### Pressure needed to reach a target Fermi velocity for AlNi (CsCl type)

Using GPAW 26.7.0 with rSCAN, we look for the pressure at which the Fermi velocity of AlNi (CsCl type) comes to 7.894 ×10⁵ m/s, to within 0.010 ×10⁵ m/s. Structures used here were relaxed beforehand with r2SCAN. At settings other than 0, 4, 8 and 12 GPa, no runs can be done.

A first calculation at 0 GPa returns 7.650 ×10⁵ m/s. Too low: that was the outcome of the first run, made at the end of the available range. With the search now confined to one side, 4 GPa is tried next and gives 7.738 ×10⁵ m/s. A straight line through the last two runs reaches the target at about 11.1 GPa. The nearest available setting, 12 GPa, gives 7.899 ×10⁵ m/s. This falls within the tolerance, so the search for 7.894 ×10⁵ m/s ends with three runs.

The table gives every run in order of execution.

```
pressure (GPa),mean Fermi velocity (×10⁵ m/s)
0,7.650
4,7.738
12,7.899
```